# Solving for the biaxial strain in the (0001) plane at which GaAs (wurtzite) reaches a target density

We seek the biaxial strain in the (0001) plane at which GaAs (wurtzite) has a density of 5.381 g/cm³, within 0.020 g/cm³. The calculations use PBE+D3(BJ) in GPAW 26.7.0. Only the following settings can be computed: -2.4, -1.2, 0, +1.2 and +2.4 %.

First run: at 0 %, the value is 5.185 g/cm³.

The value so far is too low. We know that stretching a crystal usually lowers its density. The next setting is therefore −1.2 %. It gives 5.285 g/cm³.

The linear estimate from the last two runs is about −2.4 %. We run the nearest setting, −2.4 %. The result is 5.387 g/cm³.

This is close enough. The search is complete after three runs.